The question here is at which share of S replaced by Se the lattice parameter a of SnS2 (single layer) reaches 3.690 Å, within 0.008 Å. Calculations with PBEsol in CP2K are used to answer it. Calculations can be run only at the following settings: 0, 37.5, 50, 75 and 100 %.

At 37.5 %, the first calculation gives 3.753 Å. The value is above the target. With only one run it is not yet clear which direction lowers it, so the next run is at 50 %, which gives 3.774 Å. The value moved away from the target, so the search continues on the other side, at 0 %. It gives 3.694 Å. That is within the accepted range of the target, so the search finishes here.